Which of 14 crystals of space group P3m1 that contain nitrogen has a density of states near the Fermi level of 0.28 states/eV per atom, within 0.02 states/eV per atom? To answer this, candidates are calculated one after another using PBE in CP2K 2026.2. Prior to these calculations, all structures had been relaxed using r2SCAN.

The mean atomic mass is already known for every candidate and is listed below.

| candidate | mean atomic mass (u) |
|---|---|
| AlWN2 | 59.7 |
| In3Sb2N | 100.3 |
| NbAlN2 | 37.0 |
| ZrHf2CN2 | 81.4 |
| AlMoN2 | 37.7 |
| HfTiCN | 63.1 |
| TiTaN2 | 64.2 |
| NbMo3C2N2 | 54.1 |
| HfMoCN | 75.1 |
| Zr2VCN2 | 45.6 |
| ZrMo2CN2 | 53.9 |
| ZrNb2CN2 | 52.8 |
| Ta2NbVN4 | 70.2 |
| Ti2VCN2 | 31.1 |

Among crystals of space group P3m1 that contain nitrogen, a higher mean atomic mass has mostly gone with a lower density of states near the Fermi level in earlier results. This trend is used to choose which candidate to try. First to be calculated is AlMoN2, with a density of states near the Fermi level of 0.75 states/eV per atom. Since the result is above the target, ZrHf2CN2 is chosen next for its higher mean atomic mass of 81.4 u. Its result is 0.27 states/eV per atom. This meets the target of 0.28 states/eV per atom to within tolerance, and the search among the crystals ends.